This section searches 11 crystals of space group Fmm2 that contain boron for a crystal with a Young's modulus of 299.96 GPa, to within 10.00 GPa. Each candidate in turn is calculated in MACE 0.3.16 with MACE-MPA-0. Values of the volume per atom, known from earlier calculations, are available for all candidates and are gathered below.

| candidate | volume per atom (Å³) |
|---|---|
| FeCoNi2B2 | 8.79 |
| Fe3NiB2 | 8.97 |
| Al2B2Sb3P | 21.24 |
| Fe2CoNiB2 | 8.91 |
| CoNi2PtB2 | 9.73 |
| Mn3CoB2 | 8.65 |
| CoNi3B2 | 8.75 |
| Fe3CoB2 | 8.91 |
| MnFe2CoB2 | 8.79 |
| Al2B2SbP3 | 17.50 |
| MnCoNi2B2 | 8.83 |

Previous results for crystals of space group Fmm2 that contain boron indicate that a larger volume per atom mostly comes with a lower Young's modulus. Candidates are chosen with this in mind. The first candidate is MnCoNi2B2, whose Young's modulus comes out at 270.58 GPa. This is too low, so a crystal with a smaller volume per atom comes next: Mn3CoB2, with 8.65 Å³. It gives 394.60 GPa. Since the value exceeds the target, the search moves to FeCoNi2B2, whose volume per atom of 8.79 Å³ is larger. Its result is 300.09 GPa. The crystal sought is therefore this one, found within the tolerance of the target after three runs.